Here the biaxial strain in the (001) plane is varied until the calculated minimum direct gap of Si2CN4 (Aea2) lies within 0.01 eV of 4.27 eV. All runs use PW91 in SIESTA. Calculations are limited to a fixed set of settings, namely -2.4, -1.2, 0, +1.2 and +2.4 %.

Starting at 0 %, the workflow obtains 4.17 eV.

As the result is too low and the direction of change is not yet known, the workflow tries +2.4 % next and obtains 4.10 eV.

Following a straight line through the previous two runs, the target should lie near -3.4 %. The nearest setting that can be used is -2.4 %, and it yields 4.39 eV.

With the target enclosed by the runs at -2.4 % and 0 %, a setting in between, -1.2 %, is chosen next. It gives 4.27 eV.

With this, the target of 4.27 eV is met within the tolerance, and no further runs are needed.